I tried to determine the thickness of a film with (11-20) faces at which Cd4As2S (P3m1) reaches an ionisation energy of 4.962 eV, allowing a deviation of 0.020 eV. All runs were done with PBEsol in the unnamed plane-wave code. Runs were possible only at 4.4, 6.7, 8.9 and 11.1 Å, so I had to choose from these values.

For a starting point I chose 6.7 Å. This gave 5.205 eV. The value was above the target, but with only one run I did not know in which direction to change the setting. I therefore tried 4.4 Å next and got 5.307 eV. The change was in the wrong direction, so I switched to 11.1 Å on the opposite side and got 4.958 eV. Because this result is within the tolerance of the target, I did not need any further runs.